The aim is to find the biaxial strain in the (0001) plane that brings the minimum direct gap of Y2Ga3InN6 (P31m) to 2.530 eV with a tolerance of 0.010 eV. Calculations are carried out at the HSE06@PBE level in GPAW. The crystal structures had previously been relaxed with PBEsol. The settings considered here are limited to -3, -2, -1 and 0 %.

The search begins at -2 %, where the value is 2.607 eV. With the result too high and only one point available, the trend cannot be inferred, so we also calculate at 0 %, obtaining 2.415 eV.

A linear estimate based on the last two runs places the target near -1.2 %. The closest setting available is -1 %, which yields 2.528 eV. This value meets the target within the tolerance, and no further calculations are required.